For BeTe (zinc blende), the shear strain between [110] and [001] that gives a mean nearest-neighbour distance of 2.423 Å within 0.002 Å is determined with r2SCAN+SOC, using the unnamed code. Only the settings 0, +2.25, +4.5 and +6.75 % are available for runs.

At 0 %, a value of 2.450 Å is obtained in the first run. +4.5 % was chosen next and gave 2.422 Å. It was selected because the first run, made at an extreme setting, gave a value that was too high, which leaves only the settings on one side. With this, 2.423 Å is reached within the tolerance, and no further setting is tried. Interpolated between the calculated points, the setting for exactly 2.423 Å is about +4.34 %.